# Crystals that contain oxygen: search for a prescribed quasiparticle mass enhancement

Among 15 crystals that contain oxygen, which one has a quasiparticle mass enhancement of 2.13, to within 0.05? Candidates are calculated one after the other with PBEsol+DMFT in w2dynamics. All calculations were performed on structures that had been relaxed beforehand with PBEsol. DMFT describes the paramagnet at 600 K. The table below lists the previously calculated maximum lasting d-shell moment for each of the candidates.

| candidate | structure | max. lasting moment of a d shell (μB) |
|---|---|---|
| VO2 | rutile | 0.614 |
| LaCuO3 | cubic perovskite | 0.088 |
| TiVO4 | Pmn2_1 | 0.772 |
| CaCo2O6 | P-31m | 1.377 |
| BaMoO3 | cubic perovskite | 0.448 |
| RuWMoO8 | Cm | 0.332 |
| ZnMoO3 | R-3 | 0.480 |
| Nd2CuO4 | I4/mmm | 0.175 |
| SmNiO3 | cubic perovskite | 0.447 |
| CoCu3Pt4O8 | R-3m | 0.665 |
| NbO2 | P4_2/mnm | 0.143 |
| GdYCuO4 | Cmcm | 0.213 |
| NbSi3O8 | Cmmm | 0.209 |
| BaNbO3 | cubic perovskite | 0.184 |
| SrCuO2 | P4/mmm | 0.167 |

Earlier results for crystals that contain oxygen show that those with a larger maximum lasting d-shell moment mostly have a larger quasiparticle mass enhancement. This relation is used to guide the choice of candidates.

For NbO2, the first crystal considered, the calculation gives 1.17. Being below the target, this result points to a crystal with a larger maximum lasting d-shell moment. TiVO4, whose maximum lasting d-shell moment is 0.772 μB, gives 2.32. Fitting a straight line to the last two points gives a maximum lasting d-shell moment of roughly 0.668 μB for the target. Among the candidates left, CoCu3Pt4O8, with 0.665 μB, is closest. Its result is 2.13. This crystal is therefore the one sought, and the search ends after three runs.